Which of 9 crystals of space group Immm that contain boron has a Debye temperature of 563.9 K, within 10.0 K? To answer this, candidates are calculated one after another with PET-OMAD-S in UPET. Earlier calculations give the following values of mean nearest-neighbour distance for the candidates.

| candidate | mean nearest-neighbour distance (Å) |
|---|---|
| HfTiB4 | 1.992 |
| HfVB4 | 1.966 |
| NbMoB4 | 1.978 |
| NiW2B2 | 2.084 |
| Mg4AlInB12 | 1.998 |
| GaBSbAs | 2.525 |
| FeW2B2 | 2.102 |
| CoW2B2 | 2.099 |
| TaVB4 | 1.946 |

For crystals of space group Immm that contain boron, earlier results show that a larger mean nearest-neighbour distance mostly goes with a lower Debye temperature, and the choice of candidates followed this trend. Starting with TaVB4, the calculated Debye temperature is 786.9 K. This is too high, so a crystal with a larger mean nearest-neighbour distance is next: CoW2B2, whose mean nearest-neighbour distance is 2.099 Å. It gives 566.1 K. The result matches the target of 563.9 K within the tolerance, so this crystal is the one sought.